Target: a strain normal to the plane of -0.25 % for W4SeS7 (R3m), within 0.05 %, to be reached by adjusting the biaxial strain in the (0001) plane. Runs use PBE+D3(BJ) in the unnamed plane-wave code. The settings open to us are limited to -1, -0.5, +0.5 and +1 %.

The first run, at -1 %, gives 0.52 %.

Current result too high, and a crystal that is stretched in a plane usually gets thinner across it, so the search moves to -0.5 %. Result: 0.26 %.

A linear estimate from the last two runs points to about +0.48 %. The closest available setting, +0.5 %, gives -0.26 %.

The search ends with this run, as the result lies within the tolerance.